At which biaxial strain in the (110) plane does the mean nearest-neighbour distance of SrLaGaO4 (I4mm) reach 2.124 Å, within 0.002 Å? Calculations with PET-OMat-S+D3(BJ) in UPET are used to answer this question. Calculations are available only at the following settings: -1.5, -0.75, 0, +0.75 and +1.5 %.

Starting at -1.5 % gives a value of 2.094 Å. It is well established that stretching a crystal usually moves its atoms apart. As the current result was too low, the setting -0.75 % was the sensible next choice, and it returned 2.104 Å. On a linear estimate from the last two runs, the target lies near +0.75 %. The nearest setting on offer is +0.75 %, with a result of 2.124 Å. The value is acceptably close to 2.124 Å, and no further runs are required.

All runs mentioned in the preceding account appear in the table below, listed in the order in which they were performed.

```
strain (%)  mean nearest-neighbour distance (Å)
-1.5                                      2.094
-0.75                                     2.104
0.75                                      2.124
```